This section searches 12 crystals of space group C2 for a band gap of 3.424 eV, within 0.200 eV. Each candidate is calculated in turn with optB88-vdW in VASP 6.6.1. Atomic positions and cells were relaxed beforehand with PBEsol.

For every candidate, the mean atomic mass is already known. It is given in the table below.

| candidate | mean atomic mass (u) |
|---|---|
| Cu4SiCS6 | 40.55 |
| SiSnSe2S2 | 61.48 |
| Ti4Ni3Si3Ge2 | 49.76 |
| TiSiO4 | 23.32 |
| Ti2Si3Ge | 42.10 |
| Na4SiCS6 | 27.03 |
| Si2GeO6 | 24.98 |
| SiGe3O8 | 31.16 |
| Ti4Ni5SiGe2 | 54.86 |
| LuScSi2O7 | 35.28 |
| HfTiSi3Ge | 63.87 |
| Ti2NiSi2Ge | 47.20 |

For crystals of space group C2, earlier results link mean atomic mass and band gap. A higher value of one mostly comes with a lower value of the other. The choice of candidates follows this. The first run is for HfTiSi3Ge. It gives 0.000 eV. This is below the target. The next crystal is Cu4SiCS6, whose mean atomic mass of 40.55 u is lower. It gives 0.744 eV. The result is too low. So the search turns to a lower mean atomic mass. The choice is TiSiO4, at 23.32 u. Its result is 3.498 eV. The result matches the target of 3.424 eV within the tolerance. The search ends with this crystal.